This report tracks a search among 11 films that contain aluminium for a band gap of 0.88 eV within 0.07 eV, using PBE in VASP, one candidate per run.

Known mean nearest-neighbour distance of the candidates, from earlier calculations:

| candidate | crystal structure | film | mean nearest-neighbour distance (Å) |
|---|---|---|---|
| AlCoCu(110) | half-Heusler | 3.9 Å | 2.390 |
| Al2Ga3As5(11-20) | R3m | 4.1 Å | 2.423 |
| AlInAsP(11-20) | R3m | 6.2 Å | 2.452 |
| AlGa5P6(010) | Cm | 11.7 Å | 2.361 |
| AlPt(001) | P2_13 | 7.4 Å | 2.546 |
| Al2Ga2PN3(110) | Fmm2 | 11.9 Å | 1.947 |
| AlInSbAs(11-20) | R3m | 8.7 Å | 2.599 |
| Y2ScAlN4(11-20) | R3m | 6.6 Å | 2.062 |
| MgAlAg2(110) | Heusler | 9.2 Å | 2.808 |
| TiAlMo2(001) | – | 10 Å, Al at the surface | 2.657 |
| AlBPN(11-20) | P3m1 | 6.3 Å | 1.699 |

The choice is guided by earlier results for films that contain aluminium: there, a larger mean nearest-neighbour distance mostly means a smaller band gap.

Starting with Al2Ga3As5(11-20), we obtain a band gap of 1.72 eV.

Since the value is too high, we pick MgAlAg2(110), whose mean nearest-neighbour distance is larger at 2.808 Å. The result is 0.00 eV.

A straight line through the last two results meets the target at a mean nearest-neighbour distance of about 2.611 Å, so we calculate AlInSbAs(11-20), the nearest remaining at 2.599 Å, and get 0.91 eV.

This crystal fits the target within tolerance, so the search stops here.